The density of CdSe (zinc blende) should come to 4.4 g/cm³, within 0.1 g/cm³. The question is which share of Cd replaced by Mg achieves this, and r2SCAN calculations in the unnamed plane-wave code settle it. Runs were possible at a fixed set of values, namely 0, 33.3, 50, 83.3 and 100 %.

We start at 33.3 %. The result is 4.8 g/cm³. So far the value is too high. To learn which way to move, we also run at 50 %. That gives 4.4 g/cm³. The value falls within the tolerance. With two runs, the search is complete.